# Finding a target density among crystals that contain silicon

Among 13 crystals that contain silicon, we look for a density of 6.6 g/cm³. A deviation of up to 0.2 g/cm³ is accepted. Candidates are calculated one by one with MACE-MPA-0, using MACE.

Each candidate has a known mean atomic mass, as follows:

\begin{tabular}{lrr}
\hline
candidate & structure & mean atomic mass (u) \\
\hline
Co4Cu5Si3 & P-43m & 53 \\
TaVSi2 & P-6m2 & 72 \\
ZrSiN2O & Cc & 33 \\
PtIrSiGe & Pmc2\_1 & 122 \\
Si2SnO6 & C222 & 30 \\
Si3Pb & R3m & 73 \\
NbMoSi4 & Cmme & 50 \\
TiSi3O8 & R-3m & 22 \\
Ti2Ta2Si3Ge & Pmm2 & 77 \\
Nb2MoSi6 & C222 & 50 \\
Si3GeSn2 & P3m1 & 66 \\
Al2SiGeO7 & Cm & 24 \\
Si2Ge3Sn & P3m1 & 65 \\
\hline
\end{tabular}

Earlier results for crystals that contain silicon show that a higher mean atomic mass mostly goes with a higher density. This guides the choice.

We calculate Nb2MoSi6 first. It gives 5.8 g/cm³. Since the result is too low, we choose a crystal with a higher mean atomic mass. This is Co4Cu5Si3, at 53 u. Its result is 6.6 g/cm³. This is the crystal we wanted. It took two runs.